This page records a search for the pressure that brings the band gap of BaTi2PbO6 (Amm2) to 1.81 eV (tolerance 0.03 eV), using PBEsol in PySCF. Runs are possible at 0, 5, 10 and 20 GPa and at no other settings.

The first run, at 0 GPa, gives 2.08 eV. The next run uses 5 GPa and gives 1.87 eV. I chose it because the first run, made at the extreme setting, gave a result that was too high, so only settings on one side were left.

I kept going the same way, to 10 GPa, and got 1.74 eV. No available setting hits the target. The results for 5 GPa and 10 GPa bracket 1.81 eV, yet both miss the tolerance. I note 5 GPa as the closest, at 1.87 eV, and a linear interpolation puts the target at roughly 7.3 GPa.

Below is the full list of runs, in the same order as I carried them out.

\begin{tabular}{lr}
\hline
pressure (GPa) & band gap (eV) \\
\hline
0 & 2.08 \\
5 & 1.87 \\
10 & 1.74 \\
\hline
\end{tabular}